For Ta2O5 (Pmmn), the goal is a lattice parameter b of 13.1228 Å within 0.0600 Å, and r2SCAN calculations in the unnamed code are used to find the share of O replaced by Si that achieves it. Only the settings 0, 2.5, 5 and 10 % were available for the calculations, and any answer must be drawn from them.

Starting at 10 %, the calculation returns 14.6406 Å. With the first run at a limit of the range and its value too high, the search could move in one direction only. It turned next to 2.5 %, and the result was 13.1624 Å. This meets the target of 13.1228 Å within the tolerance, and the search stops.